### Determination of the biaxial strain in the (0001) plane giving a set minimum direct gap for Ba2TaBiO6 (R-3)

We seek the biaxial strain in the (0001) plane that brings the minimum direct gap of Ba2TaBiO6 (R-3) to 4.042 eV, within 0.007 eV, using B3LYP+D3(BJ)-ATM calculations in the unnamed code. Before these calculations, the structures had been relaxed with PBEsol. Given: calculations can be carried out at -1.6, -0.8, 0, +0.8 and +1.6 % and at no intermediate or further setting.

Run 1 (0 %): 4.061 eV. Above the target, with no direction known from a single run. Run 2, at -0.8 %: 4.081 eV. The last two runs, joined by a straight line, put the target near +0.76 %. Run at +0.8 %, the closest available: 4.026 eV. The target 4.042 eV falls between the results for 0 % and +0.8 %, which are adjacent settings. Both miss the tolerance. Closest: +0.8 %, at 4.026 eV. A straight line between the two results crosses the target near +0.43 %.